Matching a required volume per atom within crystals of space group P3m1

Among 9 crystals of space group P3m1, one with a volume per atom of 20.40 Å³ (tolerance 0.40 Å³) is sought. The volume per atom is calculated candidate by candidate using PBE in the unnamed code. The candidates are listed below with their mean atomic mass, which is already known.

```json
[
  {"candidate": "Zn3BeSe4", "mean atomic mass (u)": 65},
  {"candidate": "Al2InN3", "mean atomic mass (u)": 35},
  {"candidate": "Cd2S", "mean atomic mass (u)": 86},
  {"candidate": "LuAg3O3", "mean atomic mass (u)": 78},
  {"candidate": "Zn9BeCd2S12", "mean atomic mass (u)": 50},
  {"candidate": "Ga3AsP2", "mean atomic mass (u)": 58},
  {"candidate": "Al3B2Sb", "mean atomic mass (u)": 37},
  {"candidate": "Al3BiO3", "mean atomic mass (u)": 48},
  {"candidate": "Al3WB2", "mean atomic mass (u)": 48}
]
```

Candidates are picked using a trend seen in earlier results for crystals of space group P3m1, where a higher mean atomic mass mostly goes with a larger volume per atom.

The first candidate is Ga3AsP2, with a volume per atom of 21.76 Å³.

Too high, so Zn9BeCd2S12 is chosen next for its lower mean atomic mass of 50 u. Its result is 20.51 Å³.

The search is complete after two runs, as this is the crystal sought.